### Target band gap of WMoTe2S2 (Cm): search over biaxial strain in the (100) plane

Sought: the biaxial strain in the (100) plane that gives WMoTe2S2 (Cm) a band gap of 1.10 eV, within 0.02 eV. All runs were made with r2SCAN in GPAW 26.7.0. The structures used here were obtained beforehand by relaxation with r2SCAN+D3(BJ). No settings other than -0.75, 0, +0.75 and +1.5 % were considered in the calculations.

At +0.75 %, the first run yields 0.88 eV.

The result lies below the target. To find the direction, a second run is performed at 0 %, which yields 1.00 eV.

The target is estimated at about -0.63 % by a straight line through the two latest runs. The nearest setting that can be used is -0.75 %, and it gives 1.10 eV.

The deviation from the target is within the tolerance. The search was therefore closed.